The aim of this part is to find the biaxial strain in the (100) plane at which the mean nearest-neighbour distance of MoB (Cmcm) reaches 2.0954 Å, to within 0.0008 Å, using PET-MAD-S 1.6 calculations in UPET 0.3.1. Only the settings -0.5, 0, +0.5 and +1 % were available for the runs.

Starting at 0 %, the calculation returns 2.0847 Å. Physics gives a clear hint here: stretching a crystal usually moves its atoms apart. With the value too low, the next setting to try was +1 %, and it produced 2.0955 Å. That is within the tolerance, so this run concluded the search.